This search looks for the biaxial strain in its plane that brings the electron affinity of GeSe (single layer) to 3.09 eV, to within 0.01 eV, using HSE06@PBE calculations in GPAW. These calculations start from structures relaxed with another method, PBEsol. Calculations can be performed at -0.8, 0, +0.8 and +1.6 % only.

The first run, at 0 %, gives 3.15 eV.
The value is above the target, and the direction is not yet known. A second run is made at +0.8 %, giving 3.21 eV.
The linear estimate from the last two runs is about -0.80 %. The run at -0.8 %, the closest available setting, gives 3.08 eV.
That lies within the tolerance, which ends the search.